For W3MoSe2S6 (Imm2), we search for the biaxial strain in the (010) plane that brings the mean nearest-neighbour distance to 2.414 Å, allowing a deviation of 0.001 Å. All runs use PBE+D3(BJ) in VASP 6.6.1. Only the following settings are available for runs: -2, -1, 0, +1 and +2 %.

The first run, at 0 %, gives 2.426 Å.

Because stretching a crystal usually moves its atoms apart, a result that is too high points toward -1 %. Running at -1 %, we obtain 2.420 Å.

From a straight line through the last two points we estimate -2.0 %. The closest setting available is -2 %, giving 2.414 Å.

This result is close enough to the target of 2.414 Å, and we stop here after three runs.

The table below lists every run described above, in the order in which it was carried out.

\begin{tabular}{lr}
\hline
strain (\%) & mean nearest-neighbour distance (Å) \\
\hline
0 & 2.426 \\
-1 & 2.420 \\
-2 & 2.414 \\
\hline
\end{tabular}